We want the change in volume per atom of Re (hcp) to equal -0.71 %, within 0.09 %. The setting we vary is the pressure. Each run is an optB88-vdW calculation in VASP 6.6.1. Keep in mind that only a few settings are available. They are 2.5, 5, 7.5 and 10 GPa.

Our starting point is 5 GPa. There the calculation gives -1.32 %.

The result is below the target. We do not yet know the direction to move. We try 7.5 GPa and get -1.94 %.

The last two runs define a straight line. That line hits the target near 2.5 GPa. We run at 2.5 GPa, the nearest setting, and obtain -0.67 %.

This value lies within the tolerance. The search ends after three runs.